The aim is to find the strain along [0001] under uniaxial stress that brings the Poisson's ratio of ZnS (wurtzite) to 0.309 within 0.001, using PBEsol calculations performed in Quantum ESPRESSO. The available runs are restricted to the settings 0, +0.8, +1.6 and +2.4 %.

A first calculation at 0 % gives 0.313. Because the initial run was made at the extreme setting and its value was too high, the search could continue in one direction only. At +1.6 % the value is 0.305. A straight line through the last two runs reaches the target at about +0.80 %. The nearest available setting is +0.8 %, which gives 0.309. This meets the target within the tolerance, and the search is concluded.